The target is a substitution energy of 0.861 eV, with a tolerance of 0.080 eV. There are 11 bromine-doped crystals that contain sulfur to choose from. We calculate them one at a time, with r2SCAN in the unnamed code.

We already know the change in volume per atom for every candidate from earlier calculations. Here they are.

| candidate | crystal structure | defect | change in volume (%) |
|---|---|---|---|
| CuAsS | Pnma | Br-doped, cell of 24 atoms | 2.9 |
| Cd8Se3S5 | P3m1 | Br-doped, cell of 48 atoms | 1.7 |
| Mo6SnS8 | R-3 | Br-doped, cell of 30 atoms | 1.3 |
| In4SeS3 | Pm | Br-doped, cell of 32 atoms | -1.3 |
| Zn2Cd2SeS3 | P3m1 | Br-doped, cell of 32 atoms | 3.3 |
| CuBS2 | I-42d | Br-doped, cell of 32 atoms | 2.5 |
| CdCu2GeS4 | Pmn2_1 | Br-doped, cell of 32 atoms | 2.4 |
| Zn2SeS | Pmn2_1 | Br-doped, cell of 32 atoms | 3.5 |
| Mg2SeS | R3m | Br-doped, cell of 32 atoms | 1.3 |
| Cu2GeS3 | Imm2 | Br-doped, cell of 30 atoms | 2.8 |
| Cu3AsS4 | Pmn2_1 | Br-doped, cell of 32 atoms | 2.4 |

Earlier results for bromine-doped crystals that contain sulfur show a trend. Those with a larger change in volume per atom mostly have a higher substitution energy. We use this to guide our choice.

First we calculate Br-doped Zn2Cd2SeS3. The result is 1.404 eV. This result is too high. So we pick a crystal with a smaller change in volume per atom. We choose Br-doped CdCu2GeS4, whose change in volume per atom is 2.4 %. It gives 1.081 eV. A linear estimate from the last two results places the target near a change in volume per atom of 1.8 %. The closest remaining candidate is Br-doped Cd8Se3S5, at 1.7 %, giving 0.805 eV. Here we have found the crystal we were looking for. No more candidates need checking.